### Finding the strain along [0001] under uniaxial stress that gives Zn4TeSeS2 (P3m1) the wanted uniaxial stress

The uniaxial stress of Zn4TeSeS2 (P3m1) should come to -1.5 GPa, within 0.2 GPa. I searched for the strain along [0001] under uniaxial stress that does this, using SevenNet-0+D3(BJ) in SevenNet 0.13.0. The calculations can only be done at -2, -1, +1 and +2 %, so those are the values to pick from.

At +1 %, the result was 0.8 GPa.

The value is too high. From physics, more stretching needs more tensile stress. So the next run uses -2 %. The result is -1.6 GPa. This lies within the tolerance of the target. The search took two runs.